At which share of Al replaced by In does YAlN2 (P3m1) attain a band gap of 1.128 eV, to within 0.060 eV? This was determined from PBE calculations performed with CP2K. The structures entering these calculations had been optimized with PBEsol. Calculations are available only at the following settings: 0, 33.3, 66.7 and 100 %.

We began at 100 %, which yields 0.661 eV.

The first run used the extreme setting and returned a value that was too low. This left settings on a single side of it, of which 33.3 % was tried next. The result was 1.321 eV.

The straight line through the last two points meets the target at roughly 53 %. We therefore ran 66.7 %, the nearest available setting, and obtained 1.087 eV.

With the target of 1.128 eV reproduced within the tolerance, the search is complete.

The table below summarizes all runs described above, in chronological order.

```json
[
  {"share replaced (%)": 100, "band gap (eV)": 0.661},
  {"share replaced (%)": 33.3, "band gap (eV)": 1.321},
  {"share replaced (%)": 66.7, "band gap (eV)": 1.087}
]
```